Which of 9 crystals with the rock-salt structure has a Fermi velocity of 5.440 ×10⁵ m/s, within 0.300 ×10⁵ m/s? The Fermi velocity is calculated for one candidate at a time with PW91 in FLEUR. The calculations use structures relaxed earlier with PBE.

For each candidate the mean atomic mass is known beforehand:

```
candidate	mean atomic mass (u)
HgTe	164
VSi	40
LuSe	127
VB	31
HfN	96
ZrN	53
FeN	35
ZrC	52
TiN	31
```

Among crystals with the rock-salt structure, a higher mean atomic mass has mostly gone with a higher Fermi velocity in earlier results. The choice of candidates follows this rule. The first calculation, of VB, yields 4.214 ×10⁵ m/s. To raise the result, ZrC, with a higher mean atomic mass of 52 u, is calculated next: 5.594 ×10⁵ m/s. The search ends here, as this crystal fulfils the requirement.